To identify the thickness of a film with (0001) faces giving a minimum direct gap of 6.719 eV (tolerance 0.010 eV) for SiO2 (P3_221), we performed r2SCAN0+D4 calculations in the unnamed plane-wave code at several settings. The crystal structures had previously been relaxed with PBEsol. Runs are available at 5.4, 9.1, 12.7 and 16.3 Å and at no other settings.

We began at 5.4 Å, which yields 6.547 eV. An undershoot at the very first run, which used the outermost setting, leaves a single direction open. Moving one step in that direction, to 9.1 Å, gives 6.666 eV.

The previous step fell short of the target while moving the right way. The next setting, 12.7 Å, gives 6.724 eV. This meets the target within the tolerance, and the search is therefore complete.